### Data on SiC (zinc blende): ionisation energy versus thickness of a hydrogen-capped film with (110) faces

The aim here is to find the thickness of a hydrogen-capped film with (110) faces at which the ionisation energy of SiC (zinc blende) reaches 5.156 eV within 0.008 eV, using LDA calculations in CP2K 2026.2. Runs are available at 4.6, 6.2, 7.7 and 9.2 Å and at no other settings, which means the setting in question can only be one of these.

The search begins at 4.6 Å, where the result is 5.243 eV.

The first run sat at one end of the available settings, and its value came out too high. That left settings on one side only, so the search moved to 6.2 Å, which gave 5.157 eV. Since the value is within the tolerance, the search ends at this run, having used two runs in total.